Biaxial strain in the (0001) plane as a control on the density of Si7SnC8 (R3m)

We ask at which biaxial strain in the (0001) plane the density of Si7SnC8 (R3m) reaches 3.809 g/cm³, within 0.010 g/cm³, and answer this with calculations using r2SCAN in VASP. We restrict the runs to -1, 0, +1 and +2 %, and no intermediate settings are computed.

At 0 %, the first calculation yields 3.881 g/cm³.

The value so far is too high. Since stretching a crystal usually lowers its density, the search moves to +2 %, which gives 3.745 g/cm³.

A straight line through the last two runs reaches the target at about +1.1 %. The nearest available setting is +1 %, and it gives 3.812 g/cm³.

This meets the target of 3.809 g/cm³ within the tolerance, so no further runs are needed.